## Selecting among crystals of space group C2/m a crystal with a prescribed shear modulus

Among 14 crystals of space group C2/m, one is sought whose shear modulus equals 150 GPa within 5 GPa. The candidates are calculated one after the other with PET-OMAD-S in UPET. The table below lists the formation energy of each candidate, as obtained in earlier calculations.

| candidate | formation energy (eV/atom) |
|---|---|
| Ge3SnSe4 | -0.28 |
| ZrPtSn2S8 | -0.67 |
| RbYAl8 | -0.04 |
| ZrHf5N6 | -1.95 |
| Sc4InN5 | -1.63 |
| GeSn2Te2Se2 | -0.22 |
| Sr2CaMgCu4P4 | -0.76 |
| LuScN2 | -1.84 |
| Cu6Pt | -0.06 |
| Sn4Te2SeS | -0.36 |
| Sc4GaInN6 | -1.35 |
| In2Au3Sn | -0.10 |
| ZrSi4GeN8 | -0.85 |
| NbW6 | -0.02 |

The choice is guided by earlier results for crystals of space group C2/m: where the formation energy is higher, the shear modulus mostly takes a smaller value.

Starting with In2Au3Sn, the calculated shear modulus is 10 GPa.

The result lies below the target. The next choice is therefore Sc4InN5, whose formation energy of -1.63 eV/atom is lower. Its result is 130 GPa.

A straight line through the last two results puts the target at a formation energy of about -1.88 eV/atom. Of the crystals left, LuScN2 comes nearest, with -1.84 eV/atom. It gives 151 GPa.

This crystal therefore satisfies the condition, and the search ends after three runs.